The question here is at which strain along a shortest lattice vector under uniaxial stress the band gap of Ga2TeSe (single layer) reaches 1.757 eV, within 0.010 eV. I answered it with HSE06 calculations in VASP. These calculations start from structures that had already been relaxed with PBE. Runs are possible only at the following settings: 0, +1.5, +3 and +4.5 %.

The first calculation is at 0 %. The result is 1.986 eV. A value above the target at the end of the range leaves only one direction open. The run with +1.5 % comes next and gives 1.903 eV.

Following a straight line through the last two points, the target lies near +4.1 %. The next run is therefore at +4.5 %. It gives 1.752 eV. This is within the tolerance. The search is complete.